For Si2GeO6 (C222), we look for the biaxial strain in the (010) plane giving a mean nearest-neighbour distance of 1.6344 Å, accepting results within 0.0007 Å. The calculations use r2SCAN in GPAW. No intermediate settings are available, as runs are limited to -2, -1, 0, +1 and +2 %.

The search begins with a run at 0 %. The result is 1.6310 Å.
Because stretching a crystal usually moves its atoms apart and the current value is too low, the workflow selects +1 % as the next setting. It returns 1.6349 Å.
With this value inside the tolerance, the workflow finishes.
By interpolation, the setting giving exactly 1.6344 Å is about +0.87 %.